Calculations with LDA in GPAW are used to find, among 10 sheets that contain selenium, one whose electron affinity equals 5.40 eV within 0.04 eV. One candidate is calculated at a time. The geometries used here were obtained from an earlier relaxation with PBE+D3(BJ).

The band gap of each candidate is known from earlier calculations and is listed below.

```
candidate                     form  band gap (eV)
LiHf2CuSe5                2 layers          0.259
SbAsTe2Se                 3 layers          0.399
Bi4Se5S               single layer          0.780
Pt2SnSe6                  2 layers          0.406
ZrHfSe3S              single layer          0.425
P2Se3                     3 layers          1.501
MoSe2                     5 layers          0.759
HfSe2         parallel, Se over Se          0.224
Zr2Se3S                   2 layers          0.164
Bi2Sb4Te6Se3              2 layers          0.445
```

Among sheets that contain selenium, a larger band gap has mostly gone with a smaller electron affinity in earlier results, and the search uses this as a guide. For MoSe2, the first crystal calculated, the electron affinity is 4.42 eV. Since the result is below target, Zr2Se3S is chosen for its smaller band gap of 0.164 eV. It gives 5.65 eV. A linear estimate from the last two results places the target near a band gap of 0.285 eV. The closest remaining candidate is LiHf2CuSe5, at 0.259 eV, which yields 4.56 eV. The straight line through the two most recent results reaches the target at a band gap of about 0.186 eV. HfSe2, whose band gap of 0.224 eV is nearest, yields 5.40 eV. This crystal is the one that was sought, and the search ends here.